The question was which of these 12 films that contain silicon has a work function of 5.09 eV, give or take 0.05 eV. I ran the candidates one by one with PBEsol in VASP.

Below is what earlier calculations give for the mean nearest-neighbour distance of each candidate.

| candidate | crystal structure | film | mean nearest-neighbour distance (Å) |
|---|---|---|---|
| BaSi2(11-20) | P6/mmm | 16.4 Å | 2.71 |
| NbWSi4(001) | I4_1/amd | 8.0 Å | 2.53 |
| Ti2MoSi6(001) | C222 | 19.4 Å | 2.54 |
| BeOs2Si(110) | Heusler | 8.1 Å | 2.45 |
| MoSi2(001) | I4/mmm | 7.8 Å | 2.52 |
| Co2NiSi6(100) | I4/mmm | 7.5 Å | 2.29 |
| Ru2SiGe(100) | P2_1 | 14.3 Å | 2.42 |
| In2Ni2Si(0001) | – | 11 Å, Si at the surface | 2.48 |
| BeCo2Si(110) | Heusler | 9.4 Å | 2.27 |
| LaNi2Si2(100) | I4/mmm | 8.2 Å | 2.40 |
| VRuSi(110) | half-Heusler | 6.0 Å | 2.39 |
| ThPd2Si2(100) | I4/mmm | 8.4 Å | 2.54 |

Earlier results help here. For films that contain silicon, those with a larger mean nearest-neighbour distance mostly show a smaller work function. So the mean nearest-neighbour distance guides the search. The first candidate was NbWSi4(001). Its work function came out at 4.34 eV. The result was below the target. So I went to a smaller mean nearest-neighbour distance and chose LaNi2Si2(100) (2.40 Å). That gave 3.80 eV. The rule of thumb failed for LaNi2Si2(100). Its result moved away from the target, so mean nearest-neighbour distance doesn't decide everything. The search went on. Since the value falls short of the target, the search moves to a smaller mean nearest-neighbour distance. BeCo2Si(110), at 2.27 Å, gives 5.19 eV. The last two results, on a straight line, call for a mean nearest-neighbour distance near 2.28 Å. Among the remaining crystals, Co2NiSi6(100) is closest with 2.29 Å. Its result was 5.08 eV. That matches 5.09 eV within the tolerance. This is the one. It took four runs.